Using SCAN in VASP 6.6.1, we determine the strain along [001] under uniaxial stress at which SnPb2S3 (I4/mmm) attains a transverse strain of −0.102 %, to within 0.020 %. We compute this quantity only at -1.5, -0.75, +0.75 and +1.5 %.

We start at +0.75 % and obtain −0.074 %.

So far the value is too high. The known trend that a crystal that is stretched in one direction usually shrinks across it points toward +1.5 %, and the run there produces −0.150 %.

The results for +0.75 % and +1.5 % enclose the target of −0.102 %, but the available settings do not allow a closer approach. The nearest result comes from +0.75 % and equals −0.074 %. Linear interpolation gives an estimate of about +1.03 % for the target.